Screening crystals of space group P4/nmm for a target density of states near the Fermi level

The task is to find, among 12 crystals of space group P4/nmm, one with a density of states near the Fermi level of 0.21 states/eV per atom to within 0.02 states/eV per atom. I run LAK in VASP for one candidate after another. I took the structures from an earlier relaxation with PBEsol. I start from the known mean atomic mass of the candidates, listed here.

```json
[
  {"candidate": "AlCu", "mean atomic mass (u)": 45},
  {"candidate": "LiZrPb2", "mean atomic mass (u)": 128},
  {"candidate": "CaSnBN", "mean atomic mass (u)": 46},
  {"candidate": "ZrAuPb2", "mean atomic mass (u)": 176},
  {"candidate": "ZrSiO", "mean atomic mass (u)": 45},
  {"candidate": "CaGeBN", "mean atomic mass (u)": 34},
  {"candidate": "HfAgSi2", "mean atomic mass (u)": 86},
  {"candidate": "LiFeAs", "mean atomic mass (u)": 46},
  {"candidate": "CaMnSn", "mean atomic mass (u)": 71},
  {"candidate": "YInPt2P", "mean atomic mass (u)": 125},
  {"candidate": "HfGeS", "mean atomic mass (u)": 94},
  {"candidate": "CoPdGe", "mean atomic mass (u)": 79}
]
```

Earlier results for crystals of space group P4/nmm show that those with a higher mean atomic mass mostly have a higher density of states near the Fermi level. I use this to choose the next candidate. First I calculate CaGeBN and get 0.15 states/eV per atom. The result is below the target. Next is LiFeAs, with a higher mean atomic mass of 46 u, which gives 0.49 states/eV per atom. Too high, so I move to a lower mean atomic mass and pick AlCu (45 u). The result is 0.21 states/eV per atom. With this crystal the search is complete after three runs.